A target Debye temperature among crystals that contain niobium

This section looks for a crystal among 11 crystals that contain niobium whose Debye temperature is 661.54 K, within 20.00 K. Candidates are calculated one after another with PBE in VASP 6.6.1.

From earlier calculations, the candidates have the following values of the volume per atom.

| candidate | structure | volume per atom (Å³) |
|---|---|---|
| TaNbN2 | P-6m2 | 10.94 |
| NbW | CsCl type | 16.98 |
| NbVP2 | Imm2 | 14.69 |
| BaNb2O6 | P-31m | 16.02 |
| TaNbN2 | Amm2 | 10.74 |
| NbRu3 | Cu3Au type | 14.74 |
| Cs2TaNbO6 | Pmm2 | 18.62 |
| CaNbAsO6 | P312 | 12.92 |
| TaNbAg2O6 | R3 | 12.52 |
| Li3NbS4 | P-43m | 28.22 |
| ScNbSi2O8 | I-4m2 | 10.65 |

Guided by earlier results for crystals that contain niobium, the search assumes that a larger volume per atom mostly means a lower Debye temperature. A first calculation for TaNbAg2O6 yields a Debye temperature of 309.72 K. The result falls short of the target. Moving to a smaller volume per atom, the next candidate is ScNbSi2O8 (10.65 Å³), which gives 739.94 K. By a linear estimate from the last two results, the target corresponds to a volume per atom of about 10.99 Å³. Among those left, TaNbN2 (P-6m2) is nearest with 10.94 Å³. It gives 663.38 K. That makes it the crystal sought, and the search stops after three runs.